At which share of Sb replaced by P does the density of In4Sb3As (P-43m) come to 5.2 g/cm³, within 0.1 g/cm³? Calculations with PET-OMat-S in UPET are used to answer this. Runs are possible at 0, 33.3, 66.7 and 100 % only, so the answer has to be one of these settings.

The first run, at 66.7 %, gives 5.0 g/cm³.
The result lies below the target. To find out which way to move, the next run is made at 100 %, which gives 4.8 g/cm³.
The last two runs, joined by a straight line, point to about 33 %. The run is made at 33.3 %, the nearest available setting, with a result of 5.2 g/cm³.
That result lies close enough to 5.2 g/cm³, so no further run is needed.

The complete set of runs, in the order in which they were made, is given in the table below.

```
share replaced (%)  density (g/cm³)
66.7                            5.0
100                             4.8
33.3                            5.2
```